Which of 8 point defects in crystals that contain silicon has a substitution energy of 6.745 eV, within 0.200 eV? To answer this, the substitution energy is calculated candidate by candidate at the r2SCAN+D3(BJ)-ATM level using the unnamed code.

The change in volume per atom of each candidate, known from earlier calculations, is listed below.

| candidate | crystal structure | defect | change in volume (%) |
|---|---|---|---|
| TaSiC2 | P3m1 | N-doped, cell of 48 atoms | -0.46 |
| SiO2 | P4_2/mnm | Al-doped, cell of 24 atoms | 1.77 |
| WSiC2 | P3m1 | Al-doped, cell of 48 atoms | 0.64 |
| NbWSi2C4 | P3m1 | B-doped, cell of 32 atoms | 0.89 |
| Si3GeO8 | Cmmm | N-doped, cell of 48 atoms | 0.45 |
| MgSiO3 | Cmcm | In-doped, cell of 60 atoms | 3.54 |
| ZnCu2SiS4 | Pmn2_1 | Sb-doped, cell of 32 atoms | 3.29 |
| Si4GeC3 | Amm2 | Sn-doped, cell of 32 atoms | 0.95 |

In the case of point defects in crystals that contain silicon, earlier work shows that a larger change in volume per atom is largely associated with a higher substitution energy, and the search is steered accordingly.

1. For the first candidate, B-doped NbWSi2C4, the calculated substitution energy is 0.633 eV.
2. As this falls short of the target, a crystal with a larger change in volume per atom is chosen next: In-doped MgSiO3, with 3.54 %, which gives 6.736 eV.

This crystal thus satisfies the target, and the search ends after two runs in total.